### A target transverse speed of sound among crystals that contain indium

Which of the 10 crystals that contain indium has a transverse speed of sound of 2.104 km/s, within 0.020 km/s? We calculate the transverse speed of sound of one candidate after another with MACE-MPA-0 in MACE.

We begin from the mean nearest-neighbour distances obtained in earlier calculations, shown for each candidate in the table that follows.

```json
[
  {"candidate": "ScInCu2O4", "structure": "P-3m1", "mean nearest-neighbour distance (Å)": 1.933},
  {"candidate": "In3As2P", "structure": "Imm2", "mean nearest-neighbour distance (Å)": 2.611},
  {"candidate": "AlGa2In2Sb3As2", "structure": "Cm", "mean nearest-neighbour distance (Å)": 2.589},
  {"candidate": "InCuO2", "structure": "P6_3/mmc", "mean nearest-neighbour distance (Å)": 1.947},
  {"candidate": "In2CuBiSe2", "structure": "I-4m2", "mean nearest-neighbour distance (Å)": 2.627},
  {"candidate": "Ga2InAs2P", "structure": "I-4m2", "mean nearest-neighbour distance (Å)": 2.485},
  {"candidate": "Sc8AlInN10", "structure": "P-1", "mean nearest-neighbour distance (Å)": 2.202},
  {"candidate": "Sc2GaInS6", "structure": "P-6m2", "mean nearest-neighbour distance (Å)": 2.510},
  {"candidate": "AlGaIn2Sb4", "structure": "Pmm2", "mean nearest-neighbour distance (Å)": 2.736},
  {"candidate": "Al2In3As3P2", "structure": "R3m", "mean nearest-neighbour distance (Å)": 2.511}
]
```

Among crystals that contain indium, a larger mean nearest-neighbour distance has mostly gone together with a lower transverse speed of sound in earlier results. This trend, which we apply only within crystals that contain indium, guides our choice.

For the first candidate, Sc2GaInS6, the calculation gives 2.429 km/s. The value is too high. A larger mean nearest-neighbour distance should help, so we take AlGa2In2Sb3As2, whose mean nearest-neighbour distance is 2.589 Å, and obtain 2.114 km/s. For AlGa2In2Sb3As2 we obtain 2.114 km/s, close enough to 2.104 km/s, so the search is complete after two runs.